For Ge2Sn2Se3S (Pm), the strain along [100] under uniaxial stress is varied until the band gap comes to 0.51 eV, within 0.01 eV. The calculations use rev-vdW-DF2 in VASP 6.6.1. Calculations are limited to -2.4, -1.2, 0 and +1.2 %.

Run 1, at 0 %: 0.57 eV. This is above the target. One run does not show which way to go, so a second run is made at -1.2 %. It gives 0.54 eV. A linear estimate from the last two runs puts the target near -2.4 %. The next run is at -2.4 %, the closest setting available, and gives 0.50 eV. That meets the target of 0.51 eV. Search complete.